Using SevenNet-0 in SevenNet 0.13.0, I searched for the pressure that gives Li2NbBiO6 (P4/m) a density of 5.48 g/cm³, within 0.04 g/cm³. I could only run the calculations at 0, 4, 8 and 16 GPa.

At 4 GPa, the first result is 5.59 g/cm³.

Because pressure raises the density and the current value is too high, the next setting to try is 0 GPa. It gives 5.41 g/cm³. The closest result I obtained is 5.41 g/cm³, for 0 GPa. It is not within the tolerance of the target. The neighbouring settings 0 GPa and 4 GPa bracket 5.48 g/cm³, and a straight line between their results crosses it at about 1.6 GPa.